Using vdW-DF-cx in SIESTA, we calculate the volume per atom of MgHgSe2 (P3m1) at several values of the strain along [1-100] under uniaxial stress until it reaches 28.61 Å³, within 0.01 Å³. Calculations are available only at -2.25, -1.5, -0.75 and 0 %, so the answer has to be chosen from among these settings.

A first calculation at -1.5 % yields 28.56 Å³. We know that stretching a crystal usually gives it more volume. With the value so far too low, this tells us to continue with 0 %, and that run yields 28.66 Å³. A straight line through the last two runs reaches the target at about -0.75 %. The nearest available setting is -0.75 %, which gives 28.61 Å³. The result agrees with 28.61 Å³ to within the tolerance, and no further runs are needed.